Which of these 13 crystals of space group P1 has a Debye temperature of 152 K, within 10 K? We calculate the Debye temperature for one candidate at a time, using MACE-MPA-0 in MACE.

Earlier calculations give us the mean nearest-neighbour distance of every candidate, listed here:

| candidate | mean nearest-neighbour distance (Å) |
|---|---|
| TiGe3N4O2 | 1.8120 |
| ScAlGa2In4O12 | 1.9621 |
| CoCuAgRh | 2.5447 |
| Ru2Os2GeSn3 | 2.5592 |
| Li4GeSn3N4O4 | 1.9267 |
| Y5In3O12 | 2.2054 |
| Al2Ga4As3P3 | 2.4074 |
| Al3GaIn2N6 | 1.9531 |
| Mg2WMoH4O10 | 1.5573 |
| ZnCd2Hg3Te6 | 2.7982 |
| ScAl6Ga4InN12 | 1.9243 |
| Si14Ge4SnC | 2.2745 |
| ZrHf3Te2S2O4 | 2.2953 |

Earlier results for crystals of space group P1 show that those with a larger mean nearest-neighbour distance mostly have a lower Debye temperature. We use this to guide our choice.

The first candidate is Ru2Os2GeSn3, which gives 319 K.

To bring the value down, we go to a crystal with a larger mean nearest-neighbour distance: ZnCd2Hg3Te6, at 2.7982 Å. This gives 149 K.

This is the one we were after, with the target of 152 K met, and the search ends after two runs.